Going through films with (11-20) faces for one with the wanted electron affinity

We want a crystal with an electron affinity of 4.534 eV, within 0.080 eV, from a list of 11 films with (11-20) faces. Method: PBE, program: Quantum ESPRESSO 7.5, one candidate per run.

For a start, here is the band gap of each candidate from earlier calculations.

| candidate | crystal structure | film | band gap (eV) |
|---|---|---|---|
| GaInAs2(11-20) | R3m | 6.3 Å | 0.45 |
| SiC(11-20) | P-6m2 | 10.8 Å | 0.69 |
| Al2CS(11-20) | R-3m | 6.4 Å | 0.47 |
| Zn4TeSe2S(11-20) | P3m1 | 6.1 Å | 2.10 |
| KIn2AgSe2(11-20) | P-3m1 | 4.1 Å | 0.92 |
| AlBN2(11-20) | P3m1 | 7.2 Å | 2.44 |
| Al2GaAsP2(11-20) | P3m1 | 5.9 Å | 0.46 |
| In5AsP4(11-20) | R3m | 8.5 Å | 1.11 |
| ZnSiAsP(11-20) | R3m | 3.9 Å | 0.49 |
| MgZrN2(11-20) | R-3m | 6.4 Å | 1.70 |
| AlGa2AsP2(11-20) | P3m1 | 4.0 Å | 1.93 |

Earlier results for films with (11-20) faces show that those with a larger band gap mostly have a smaller electron affinity, which helps pick the next candidate.

The first run is In5AsP4(11-20), giving 4.051 eV.

Too low, so we chose ZnSiAsP(11-20), with a smaller band gap of 0.49 eV. It gives 4.372 eV.

That falls short. Trying a smaller band gap with GaInAs2(11-20) (0.45 eV) gives 4.509 eV.

So this crystal is the one the search was after. Done after three runs.